Among 11 crystals that contain potassium, one with a degree of spin polarisation near the Fermi level of 68 % within 2 % is sought. Candidates are calculated one after another using r2SCAN in the unnamed plane-wave code.

Already known for all candidates is the mean atomic mass, shown in the table below.

| candidate | structure | mean atomic mass (u) |
|---|---|---|
| KTi2FeO6 | P4/mmm | 28.67 |
| KBaTi2O6 | Fm-3m | 36.82 |
| K2TaRuO6 | Fm-3m | 45.62 |
| KPrH2 | P-3m1 | 45.51 |
| K2OsBr6 | Fm-3m | 83.09 |
| KCoF3 | cubic perovskite | 31.01 |
| K2IrMoO6 | P4/mmm | 46.24 |
| KLaCr2O6 | P4/mmm | 37.80 |
| KCa2OsO6 | Fm-3m | 40.55 |
| KErH2 | P-3m1 | 52.09 |
| K2HfRuO6 | Fm-3m | 45.38 |

Among crystals that contain potassium, a higher mean atomic mass has in earlier results mostly gone together with a lower degree of spin polarisation near the Fermi level, and the selection follows this relation.

For the first candidate, K2TaRuO6, the calculation gives 52 %. A result below the target calls for a crystal with a lower mean atomic mass. The next candidate, KBaTi2O6 (36.82 u), gives 93 %. By a linear estimate, the target corresponds to a mean atomic mass of about 42.19 u. KCa2OsO6, whose mean atomic mass of 40.55 u is nearest among the remaining candidates, yields 91 %. This is too high, so a crystal with a higher mean atomic mass is taken next: KPrH2, whose mean atomic mass is 45.51 u. It gives 69 %. This crystal is therefore the one sought, and the search ends.